To find the crystal among 8 films with (0001) faces whose ionisation energy is 5.806 eV, within 0.100 eV, the candidates were calculated one by one with VASP 6.6.1 at the r2SCAN level. The geometries were not relaxed as part of these calculations, but had been relaxed beforehand with PBE.

Earlier calculations provide the band gap of all the candidates, and these values are collected in the following table.

```
candidate,crystal structure,film,band gap (eV)
In2O3(0001),R-3c,9.8 Å,1.8
Li3Sb(0001),P6_3/mmc,16.7 Å,1.1
Ge(0001),P6_3/mmc,"13.3 Å, H-capped",0.4
Ge3Cl(0001),–,"10 Å, H-capped, Cl at the surface",0.2
Y2O3(0001),P-3m1,17.7 Å,4.8
Ge15As2N18(0001),–,"8 Å, As at the surface",1.2
NaLi2Bi(0001),–,"8 Å, Na at the surface",0.4
MgO(0001),P6_3/mmc,8.5 Å,3.9
```

Since earlier results for films with (0001) faces show that a larger band gap generally comes with a higher ionisation energy, this was used as a guide in the search.

The first candidate is Ge(0001), whose ionisation energy comes out as 4.509 eV. The value is below the target, so the search moves to a candidate with a larger band gap. This is In2O3(0001), whose band gap is 1.8 eV, and it gives 6.697 eV. The last two results give a straight line that reaches the target at a band gap of roughly 1.2 eV, and Ge15As2N18(0001), whose band gap of 1.2 eV is nearest among those left, gives 5.790 eV. This value is sufficiently close to the target, so this crystal is the one the search was aiming for.